The aim is to find the pressure at which SiO2 (P3_221) has a volume per atom of 10.329 Å³, to within 0.100 Å³. Calculations were carried out with non-SCC DFTB in DFTB+. Results can be obtained at 0, 4, 8 and 12 GPa, but not at intermediate or further settings.

A first calculation at 0 GPa gives a value of 12.295 Å³. So far the value is too high. It is known that pressure lowers the volume per atom. The search therefore continues with 4 GPa, and the result is 11.034 Å³. Fitting a straight line to the two most recent points suggests about 6.2 GPa. The closest setting that can be used is 8 GPa, where the result is 10.393 Å³. The tolerance is satisfied with this run, which concludes the search after three runs.

The following table gives all runs described above, in the order in which they were made.

```
pressure (GPa),volume per atom (Å³)
0,12.295
4,11.034
8,10.393
```